The question is which pressure gives InPd (CsCl type) a melting point of 1764 K, to within 20 K. I answered it with PBEsol calculations in VASP. Melting points come from a machine-learned potential, with a correction to PBEsol. Runs are only available at 0, 3, 6 and 9 GPa.

At 0 GPa the result is 1283 K.

The value from the first run, at the edge of the available settings, is too low. That leaves one direction only, and 6 GPa gives 1649 K.

A straight line through the last two runs reaches the target at about 7.9 GPa. The nearest available setting is 9 GPa, which gives 1775 K.

That meets the target of 1764 K within the tolerance, so no further runs are needed.

Every run above is in the table below, in the order it was made.

| pressure (GPa) | melting point (K) |
|---|---|
| 0 | 1283 |
| 6 | 1649 |
| 9 | 1775 |